# Share of Si replaced by Ge required for a target lattice parameter a in SiO2 (P6_3/mmc)

At which share of Si replaced by Ge does the lattice parameter a of SiO2 (P6_3/mmc) come to 5.361 Å, within 0.020 Å? Calculations with PBEsol in GPAW answer this. Calculations can be run only at the following settings: 0, 25, 50, 75 and 100 %.

The first run, at 50 %, gives 5.475 Å. The value is too high, and a single run does not indicate the direction. A second run at 0 % therefore follows, and it gives 5.286 Å. A linear estimate from the last two runs puts the target at about 20 %. We run the nearest available setting, 25 %, and get 5.373 Å. That is within the accepted range of the target, so the search finishes here.